Task: find the pressure that gives BaHfAl2O6 (R32) a mean nearest-neighbour distance of 2.0042 Å, within 0.0020 Å. The answer comes from PBE calculations done in GPAW 26.7.0. The available settings are 0, 3, 6 and 12 GPa, and no others can be run.

A first run at 0 GPa gives 2.0159 Å. So far the result is too high. It is known that pressure usually brings the atoms closer together. This points to 6 GPa as the next setting, which gives 1.9952 Å. A straight line through the last two runs reaches the target at about 3.4 GPa. The nearest available setting is 3 GPa, which gives 2.0051 Å. That lies within the tolerance around the target of 2.0042 Å. The search stops here.